Which of 9 crystals of space group P4/mmm that contain platinum has a maximum atomic spin moment of 3.619 μB, within 0.070 μB? We calculate maximum atomic spin moment for one candidate at a time, at the AM05 level with VASP.

The table below lists the mean nearest-neighbour distance of each candidate, known from earlier calculations.

```
candidate   mean nearest-neighbour distance (Å)
CoPt                                       2.62
Fe2Ni5Pt                                   2.48
Co2Ni5Pt                                   2.46
Mn2Pd5Pt                                   2.72
MnFe2CoPt2                                 2.54
FePt                                       2.64
MnFe2PdPt2                                 2.65
Mn2Ni5Pt                                   2.49
FePt3                                      2.71
```

For crystals of space group P4/mmm that contain platinum, earlier results show that a larger mean nearest-neighbour distance mostly goes with a larger maximum atomic spin moment. This trend guides the choice of the next candidate. The first candidate, Fe2Ni5Pt, gives a maximum atomic spin moment of 2.915 μB. Since the value is too low, MnFe2CoPt2 is tried next, having a larger mean nearest-neighbour distance of 2.54 Å. It yields 3.586 μB. Matching the target of 3.619 μB, this crystal is the one sought, found after two runs.